On the choice of pressure that gives BaSrCd4As4 (P-3m1) a desired volume per atom

Calculations with PBE in VASP are used to determine the pressure at which BaSrCd4As4 (P-3m1) attains a volume per atom of 26.941 Å³, to within 0.060 Å³. The search is confined to the settings 0, 0.5, 1 and 2 GPa, since these are the only ones at which a run can be made.

The search opens with a run at 0 GPa, which gives 27.410 Å³.

It is known that pressure lowers the volume per atom. With the current value too high, this fixes the side on which the search must continue, and the run with 0.5 GPa returned 27.117 Å³.

On a linear estimate based on the last two runs the target lies at roughly 0.80 GPa. Of the settings available, 1 GPa comes closest, and there the result is 26.840 Å³.

No available setting gives a result within the tolerance. The target 26.941 Å³ falls between the results for the neighbouring settings 0.5 GPa and 1 GPa, yet both remain too far from it. Of these, 1 GPa comes closest, at 26.840 Å³. Interpolating linearly between them, the target would be reached near 0.82 GPa.